Using the unnamed code with LDA, 12 crystals that contain selenium are screened one at a time for a band gap of 2.81 eV, within 0.10 eV. Listed below is the mean atomic mass of each candidate, known in advance.

```
candidate             mean atomic mass (u)
Bi2Se3 (R-3m)                          131
HfSeS (P3m1)                            97
MgSe (F-43m)                            52
Ta2Se (P4/nmm)                         147
InSe2 (P4/nmm)                          91
Sn4SeS3 (Pm)                            81
CdSe (zinc blende)                      96
Li2Se (antifluorite)                    31
Hg3Se2S (P3m1)                         132
FeSe2 (Pnnm)                            71
MoSe2 (P6_3/mmc)                        85
PbSe (zinc blende)                     143
```

Within crystals that contain selenium, the mean atomic mass and the band gap have tended to move in opposite directions: those with a higher mean atomic mass mostly have a smaller band gap. This informs the choice.

First up is FeSe2, at 0.31 eV. That is too low, so a crystal with a lower mean atomic mass is next: Li2Se, with a mean atomic mass of 31 u. It gives 2.74 eV. Since this crystal fits, the search stops after two runs.